We seek the thickness of a film with (110) faces at which CdO (zinc blende) has an electron affinity of 4.6 eV, to within 0.1 eV, and determine it with PBE calculations in GPAW with local orbitals. Before these calculations were made, the structures were relaxed with LDA, a different method. Calculations are available only at the following settings: 3.5, 7.1, 10.6 and 14.2 Å.

A first calculation at 7.1 Å yields 5.1 eV.

This is too high, and a single run does not tell us in which direction to move, so a second run is made at 3.5 Å. It gives 4.6 eV. This is close enough to the target, and no further run is needed.